This section asks one question. What share of I replaced by H gives NaI (rock salt) a Young's modulus of 29.64 GPa, within 1.00 GPa? Runs with PBEsol in Quantum ESPRESSO settle it. Only the settings 0, 25, 75 and 100 % are available for runs.

At 25 %, the first run yields 24.10 GPa.

This lies below the target. To learn which way to go, a second run follows at 0 %. It yields 23.24 GPa.

This moved away from the target. We turn to the other side, at 100 %. The result is 47.53 GPa.

The target lies between the results at 25 % and 100 %. The next run is at 75 %, between the two. It gives 30.28 GPa.

The value falls within the tolerance. The search took four runs in all.